Among 15 crystals of four elements, one with a formation energy within 0.100 eV/atom of -1.109 eV/atom is sought. Calculations are performed with r2SCAN in VASP 6.6.1 for a single candidate at a time.

For each candidate, the mean nearest-neighbour distance is available from earlier calculations. The values are as follows.

| candidate | structure | mean nearest-neighbour distance (Å) |
|---|---|---|
| CaLa2TiO6 | R-3 | 2.08 |
| Mg3Zn2CdTe6 | Cm | 2.72 |
| TaRuCN | P6_3mc | 2.02 |
| Al2InP2N | Imm2 | 2.10 |
| CoPd3Te2S2 | P3m1 | 2.57 |
| Cs2AuPCl6 | P4/mmm | 2.68 |
| TiCo2SnO6 | R3 | 1.97 |
| Ba2Ti3PbO9 | P-3m1 | 2.15 |
| ZnCuSn2O6 | R3 | 2.02 |
| AlAgPbTe4 | I-4 | 2.70 |
| AlAgPt2F12 | P-1 | 1.90 |
| YTaGa3Ag3 | P-4m2 | 2.84 |
| LaSc5Al2O12 | Cm | 1.92 |
| ZrHfSiGe | Pmmm | 2.72 |
| Ca6PbBiN2 | Fm-3m | 2.65 |

Among crystals of four elements, a larger mean nearest-neighbour distance has in earlier results mostly gone with a higher formation energy, and the selection is guided accordingly. The first candidate is Mg3Zn2CdTe6, with a calculated formation energy of -0.796 eV/atom. Since the result is too high, the search moves to a smaller mean nearest-neighbour distance. The candidate Ca6PbBiN2, whose mean nearest-neighbour distance is 2.65 Å, gives -1.072 eV/atom. This result matches the target within the tolerance, so the crystal is the one being looked for. The search required two runs.